At which strain along [111] under uniaxial stress does the transverse strain of CdS (zinc blende) reach -0.13 %, within 0.03 %? We answer this with Stillinger-Weber calculations in LAMMPS 22 Jul 2025. Keep in mind that runs exist for -1.5, -0.75, +0.75 and +1.5 % only.

The calculation at -1.5 % comes out at 0.30 %. We move to +0.75 %, since the value so far is too high and a crystal that is stretched in one direction usually shrinks across it. This run gives -0.14 %.

We are within the tolerance now, so the search stops here after two runs. By interpolation, the setting for exactly -0.13 % is about +0.699 %.